## Finding the strain along [001] under uniaxial stress that gives Zr3HfO8 (Amm2) a chosen minimum direct gap

For Zr3HfO8 (Amm2), the minimum direct gap should reach 3.915 eV, within 0.020 eV. The strain along [001] under uniaxial stress needed is found with PBE in Quantum ESPRESSO 7.5. The choice is limited to -4.5, -3, -1.5 and 0 %, since runs are possible only there.

A first run at 0 % yields 4.219 eV. At the first setting, which lies at one end of those available, the value is too high. It follows that the next candidate is −1.5 %. This run gives 4.118 eV.

The last two runs, joined by a straight line, point to about −4.5 %. At −4.5 %, the nearest available setting, the value is 3.722 eV. Through the last two results, a straight line meets the target at about −3.0 %, so the next run is at −3 %. It gives 3.929 eV. That is close enough to 3.915 eV. The search needed four runs in all.